A worked search: the elastic constant C12 of crystals that contain yttrium

In this example we had 11 crystals that contain yttrium and wanted to find one with an elastic constant C12 of 26.7 GPa, within 3.0 GPa. We calculated the elastic constant C12 with PET-OMat-S in UPET, one candidate at a time.

The following table shows the mean nearest-neighbour distance for each candidate, taken from earlier calculations.

| candidate | structure | mean nearest-neighbour distance (Å) |
|---|---|---|
| YP | rock salt | 2.84 |
| YAl2SiGe | P-3m1 | 2.61 |
| YGaN2 | R3m | 2.06 |
| YZn2Si2 | P-3m1 | 2.56 |
| Y2Sc6CN | Fm-3m | 2.52 |
| YCl3 | ReO3 type | 2.64 |
| YBi | rock salt | 3.17 |
| Y2MnFeO6 | P-6m2 | 2.02 |
| YScN2 | P-3m1 | 2.35 |
| Y3V3Tl2C2 | P-4m2 | 2.40 |
| YScGaAu | F-43m | 3.04 |

Among crystals that contain yttrium, a larger mean nearest-neighbour distance had mostly gone together with a lower elastic constant C12 in earlier results. This pattern helped us decide which candidate to try.

As the first candidate we took YGaN2. The result was 71.6 GPa.

The last value was too high, so we looked for a larger mean nearest-neighbour distance. With 2.56 Å, YZn2Si2 fit, and it gave 40.9 GPa.

A straight line through the last two results gave about 2.79 Å for the mean nearest-neighbour distance we needed. The closest candidate still available was YP, at 2.84 Å, and it gave 27.2 GPa.

The value lay within the tolerance, so this crystal was the one, and the search was complete after three runs.